The aim is to find, among 8 crystals that contain aluminium, one whose shear modulus comes to 39.3 GPa, within 2.0 GPa. I ran PBEsol in VASP for one candidate at a time. Each candidate's formation energy is known from earlier calculations and is given in the following table.

| candidate | structure | formation energy (eV/atom) |
|---|---|---|
| Sr2AlBiO6 | P4/mmm | −2.28 |
| Al3InSb2As2 | Pmm2 | −0.20 |
| TiAl2Ag | I-4m2 | −0.19 |
| AlCu2Mo | F-43m | 0.19 |
| Ca2NbAlO6 | Fm-3m | −3.09 |
| Al4SbAs2P | Pmm2 | −0.35 |
| YAlRh3 | cubic perovskite | −0.26 |
| Al2CuAg | P2/m | −0.07 |

For crystals that contain aluminium, the earlier data suggest a pattern: the formation energy and the shear modulus mostly move in opposite directions. So when I needed a lower shear modulus, I looked at candidates with a higher formation energy.

1. The first candidate was Ca2NbAlO6. Its shear modulus came out as 108.1 GPa.
2. The result was above the target, so the next run was YAlRh3, with its higher formation energy of −0.26 eV/atom. It gave 39.0 GPa.

With this result within the tolerance, the search is over after two runs, and this is the crystal I was after.